# Search among crystals of three elements for a target volume per atom

Which of 14 crystals of three elements has a volume per atom of 12.8 Å³, within 0.5 Å³? Candidates are calculated one by one, using PBEsol in VASP. The mean atomic mass of each candidate is already known and is listed below.

| candidate | structure | mean atomic mass (u) |
|---|---|---|
| ZrFeO3 | R-3 | 39.0 |
| BiFeO3 | P4mm | 62.6 |
| LiTiTe2 | P-3m1 | 77.5 |
| MnMoH | P3m1 | 50.6 |
| Al4RhRu3 | P4/mmm | 64.3 |
| CeYO3 | P3m1 | 55.4 |
| CrCoGe | P6_3/mmc | 61.2 |
| MgZn5Se6 | R3 | 68.8 |
| NiPdTe4 | P2/m | 112.6 |
| Mg6SO5 | P2/m | 21.5 |
| Al3CuIr | P3m1 | 67.3 |
| LaNi2Si3 | P6/mmm | 56.8 |
| Sc3InN4 | Cmmm | 38.2 |
| Sn3TeSe2 | I4/mmm | 106.9 |

The selection draws on earlier results for crystals of three elements, in which a higher mean atomic mass has mostly been accompanied by a larger volume per atom. MnMoH was calculated first and gives 9.3 Å³. This is below the target, so a crystal with a higher mean atomic mass was chosen next: Al4RhRu3, whose mean atomic mass is 64.3 u. It gives 13.2 Å³. This crystal meets the requirement, and no further candidates need checking.